Setting the transverse speed of sound of Cd4Te3Se (Amm2) by adjusting the share of Te replaced by S

Aim: find the share of Te replaced by S at which Cd4Te3Se (Amm2) has a transverse speed of sound of 1.843 km/s, within 0.010 km/s, using r2SCAN in GPAW. The only available settings are 0, 33.3, 66.7 and 100 %.

The first run, at 0 %, gives 1.619 km/s.

The opening run took the outermost setting and fell short of the target. This leaves a single direction open. Moving to 33.3 % gives 1.672 km/s.

The last step moved toward the target but fell short, so the next run is at 66.7 %, further on. It gives 1.743 km/s.

Moving further in the same direction, to 100 %, gives 1.848 km/s.

This is within tolerance of the target, so the search ends.